Finding the strain along [11-20] under uniaxial stress at which TiS2 (CdI2 type) reaches a target Fermi velocity

Which strain along [11-20] under uniaxial stress gives TiS2 (CdI2 type) a Fermi velocity of 3.383 ×10⁵ m/s, allowing 0.010 ×10⁵ m/s? The answer comes from calculations with WC, run in Elk. All calculations start from structures that had been relaxed with PBE+D3(BJ). Runs can only be done at 0, +0.75, +1.5 and +2.25 %. Nothing in between is available.

Starting at 0 %, the calculation returns 3.487 ×10⁵ m/s. With the first run at an extreme setting giving too high a value, there was only one way to go, and +1.5 % was run next, giving 3.359 ×10⁵ m/s. The runs at 0 % and +1.5 % fall on either side of the target. A run at +0.75 %, between the two, yields 3.422 ×10⁵ m/s. The target lies between the results for +0.75 % and +1.5 %, two neighbouring settings, but neither result is within the tolerance. The closest is +1.5 %, with 3.359 ×10⁵ m/s. A straight line between the two results reaches 3.383 ×10⁵ m/s at about +1.21 %.